Which biaxial strain in the (111) plane gives Ge3N4 (I-43d) the wanted in-plane stress

At which biaxial strain in the (111) plane does the in-plane stress of Ge3N4 (I-43d) reach −6.60 GPa, within 0.60 GPa? This is answered with PBEsol calculations in GPAW. The accessible settings are limited to -1.5, -0.75, +0.75 and +1.5 %, and no intermediate values can be run.

At +1.5 %, the first run gives 6.28 GPa. It is known that more stretching needs more tensile stress. With the current value too high, the search moves to +0.75 %, and the run returns 3.20 GPa. The last two runs, joined by a straight line, put the target near −1.64 %. −1.5 % is the closest available setting and gives −6.64 GPa. This meets the target of −6.60 GPa within the tolerance, and no further runs are needed after three runs.

Below, each run described above appears in the sequence in which it was performed.

| strain (%) | in-plane stress (GPa) |
|---|---|
| 1.5 | 6.28 |
| 0.75 | 3.20 |
| −1.5 | −6.64 |